The aim is to find the strain along [010] under uniaxial stress at which InWO4 (Cmmm) has a density of 8.18 g/cm³, within 0.01 g/cm³. The density is calculated with r2SCAN in VASP. For this search, runs are limited to -2, -1, 0, +1 and +2 %.

At −2 %, the first calculation yields 8.37 g/cm³.
So far the result is too high. It is known that stretching a crystal usually lowers its density. The next setting is therefore −1 %, and it yields 8.33 g/cm³.
The last two runs define a straight line that meets the target at about +2.8 %. At +2 %, the nearest setting available, the result is 8.18 g/cm³.
This is within the tolerance of the target, and the search stops after three runs.